Search over 10 crystals of three elements. Target mean nearest-neighbour distance: 2.5370 Å within 0.0400 Å. Each candidate is a separate PET-OMAD-S calculation in UPET 0.3.1. The table lists the mean atomic mass of all candidates, known beforehand.

| candidate | mean atomic mass (u) |
|---|---|
| Al2SbAs (Pmc2_1) | 63 |
| SiSn2C5 (R3m) | 41 |
| InNi2Sb (Pmn2_1) | 88 |
| HfAlAu2 (Heusler) | 150 |
| Na2SiO3 (Cmc2_1) | 20 |
| Ca2InSb (Amm2) | 79 |
| Sr2Cu3O5 (Immm) | 45 |
| Sc2PdPt (Heusler) | 98 |
| CoNi2S4 (spinel) | 44 |
| BPC2 (Pmm2) | 16 |

Among crystals of three elements, a higher mean atomic mass mostly goes with a larger mean nearest-neighbour distance. This is known from earlier results. The search uses it to pick candidates.

Candidate 1 is SiSn2C5. The calculated mean nearest-neighbour distance is 1.7625 Å. The result is below the target. Sc2PdPt has a higher mean atomic mass (98 u) and is tried next. It gives 2.8221 Å. Drawing a straight line through the last two results gives a mean atomic mass of about 83 u. Ca2InSb, at 79 u, is the nearest candidate left. Its result is 3.0917 Å. The rule of thumb fails for Ca2InSb. Other factors besides the mean atomic mass matter. The search continues. Since the value exceeds the target, a crystal with a lower mean atomic mass is chosen next. This is CoNi2S4, at 44 u, which gives 2.1405 Å. A straight line through the last two results puts the target at a mean atomic mass of about 59 u. Al2SbAs comes nearest among those left, at 63 u. It gives 2.5136 Å. The target was 2.5370 Å. This crystal meets it. No further candidates are needed.